For WSiGe (Cm), we seek the share of W replaced by Ta that yields a mean nearest-neighbour distance of 2.6803 Å to within 0.0050 Å, by means of r2SCAN calculations in the unnamed plane-wave code. The search is restricted to the discrete settings 0, 25, 50, 75 and 100 %.

The search begins at 25 %, where the value is 2.6341 Å. This falls short of the target, and a single run does not indicate the direction of change, so a second run is performed at 0 %, giving 2.6148 Å. From a linear estimate through the last two points, the target should lie at roughly 85 %. At 75 %, the closest available setting, we obtain 2.6778 Å. The result agrees with 2.6803 Å to within the tolerance, so the search ends here, after three runs in total.

The runs described above are listed below in the order in which they were carried out.

| share replaced (%) | mean nearest-neighbour distance (Å) |
|---|---|
| 25 | 2.6341 |
| 0 | 2.6148 |
| 75 | 2.6778 |